### Crystals of space group R-3m with a prescribed Young's modulus

Search among 11 crystals of space group R-3m for a Young's modulus of 117 GPa, within 10 GPa. Each candidate is calculated separately with PBEsol, using the unnamed code.

For each candidate, the volume per atom is already available from previous calculations:

```
candidate   volume per atom (Å³)
LiAlO2                      8.04
Hf2AlN                     15.49
HfGe5N8                    10.60
Mg3ZnC4N8                  10.76
Sc2AlIn2N5                 11.14
PtSnO2                     14.49
Ti3Mo2                     15.71
InCuO2                     13.64
Sc3GaN4                    10.70
Nb2Co3Mo                   13.34
NaCrS2                     17.37
```

Within crystals of space group R-3m, earlier results show that candidates with a larger volume per atom mostly have a lower Young's modulus. The next candidate is chosen accordingly. We start with Mg3ZnC4N8. The result is 76 GPa. Too low, so a smaller volume per atom is chosen: HfGe5N8, at 10.60 Å³. Result: 337 GPa. To lower the result, Sc3GaN4 is taken next, with a larger volume per atom of 10.70 Å³. It gives 320 GPa. The search ends without a match. From the results so far and the rule that guided the search, the wanted crystal should have a volume per atom between 10.70 Å³ and 10.76 Å³, but none of the untried candidates falls in that interval. The closest result was that of Mg3ZnC4N8, at 76 GPa.